The aim is to identify the pressure for which the density of InBN2 (R3m) equals 6.03 g/cm³ to within 0.01 g/cm³. This is addressed by calculations with GPAW 26.7.0 at the PBE level. Runs can be carried out at 0, 2, 4 and 8 GPa and at no other settings.

The first calculation, at 0 GPa, gives 5.96 g/cm³.

The last value was found to be too low. This points to the side of 2 GPa, because pressure raises the density, and a value of 6.03 g/cm³ was obtained with that setting.

The target value, 6.03 g/cm³, is thus reached within the tolerance, and the search was stopped.